### Target minimum direct gap: a search over crystals of space group Cm

Target: a minimum direct gap of 3.0 eV, within 0.1 eV, among 10 crystals of space group Cm. Candidates are computed one by one using PBEsol in GPAW 26.7.0.

Earlier calculations give the formation energy of each candidate:

| candidate | formation energy (eV/atom) |
|---|---|
| ZrHf2Pb3O9 | -2.56 |
| Sc3SbTe5Se | -0.95 |
| YScIn2N4 | -0.87 |
| HfSn3Se2S6 | -0.66 |
| CdZnS2 | -0.72 |
| Cs6ZnSnS6 | -1.08 |
| ZrTiPb2Se6 | -0.75 |
| Cd3TeSeS | -0.51 |
| In6AsP5 | -0.22 |
| Zr3HfO8 | -3.46 |

Earlier results for crystals of space group Cm show that those with a higher formation energy mostly have a smaller minimum direct gap, which guides the choice.

First up is YScIn2N4: 1.3 eV. Since the value is too low, we pick ZrHf2Pb3O9 with its lower formation energy (-2.56 eV/atom) and obtain 3.0 eV. That matches 3.0 eV within tolerance, and this crystal is the one looked for, found after two runs.